We want to find the share of Hf replaced by Al at which the entropy at 298 K of HfB2 (P6/mmm) comes to 13.86 J/(K·mol of atoms), to within 0.04 J/(K·mol of atoms), and use PBEsol calculations in VASP for this purpose. The calculations can only be run at the following settings: 0, 25, 50, 75 and 100 %.

The search begins at 100 %, where the value is 12.06 J/(K·mol of atoms).

Since the first run, made at the end of the range, gave a value that was too low, every setting that could raise it lies on the same side. We take 50 % next and find 13.66 J/(K·mol of atoms).

The direction is right, but the target has not been reached. The next run, at 25 %, yields 13.76 J/(K·mol of atoms).

The last step went the right way but not far enough, so the next run is at 0 %, further on. It gives 13.87 J/(K·mol of atoms).

With this value inside the tolerance, the search is complete after four runs.